The pressure is sought at which the density of LiCl (rock salt) comes to 2.361 g/cm³, to within 0.010 g/cm³. Runs use PBEsol with GPAW 26.7.0. Calculations are available only at 0, 2, 4 and 6 GPa.

A first calculation at 0 GPa yields 2.157 g/cm³. So far the value is too low. It is known that pressure raises the density. Accordingly 2 GPa is tried next and yields 2.264 g/cm³.

The last two results, joined by a straight line, point to about 3.8 GPa. At 4 GPa, the nearest setting, the result is 2.358 g/cm³. The result meets the target of 2.361 g/cm³ within the tolerance. The search is complete.